Finding the biaxial strain in the (001) plane that gives Mg3Zn4Se4S3 (Imm2) a target mean nearest-neighbour distance

Problem: find the biaxial strain in the (001) plane for which the mean nearest-neighbour distance of Mg3Zn4Se4S3 (Imm2) is 2.4266 Å, within 0.0010 Å. Method: calculations with SevenNet-l3i5, carried out in SevenNet. Keep in mind that the crystal can be computed at -4.5, -3, -1.5 and 0 % only.

The search begins with a run at 0 %, which gives 2.4527 Å. It is known that stretching a crystal usually moves its atoms apart. Since the value so far is too high, this points the search toward -3 %, and that setting gives 2.4349 Å. The linear estimate from the last two runs is about -4.4 %. The closest setting we can use is -4.5 %, and there the result is 2.4260 Å. So -4.5 % is the setting we were looking for: it gives 2.4260 Å, which meets the target, and it took three runs to get there.